The question is which biaxial strain in the (001) plane gives La2Sc2SiSn (I4mm) a density of 5.258 g/cm³, within 0.005 g/cm³. Runs at several settings with MACE-MPA-0 in MACE answer it. For reference, the available settings are -0.5, 0, +0.5 and +1 %, and no others.

We begin at 0 %, which gives 5.228 g/cm³. A value that is too low calls for a change of setting, and stretching a crystal usually lowers its density. The next choice is -0.5 %, with a result of 5.260 g/cm³. The value is now close enough to 5.258 g/cm³, and the search ends after two runs.